Aim: find the pressure at which ZnTe (zinc blende) has a minimum direct gap of 1.365 eV, within 0.008 eV. Method: PBEsol, run in Elk 10.4.9. The available settings are 0, 0.5, 1, 1.5 and 2 GPa, and no others.

The search begins at 0 GPa, which gives 1.240 eV. Since the first run sat at the edge of the available settings and its value was too low, the remaining settings all lie on one side. Of these, 1 GPa is tried next and gives 1.324 eV. Drawing a straight line through the last two results puts the target near 1.49 GPa. At 1.5 GPa, the nearest available, the value is 1.365 eV. This is close enough, and the search ends.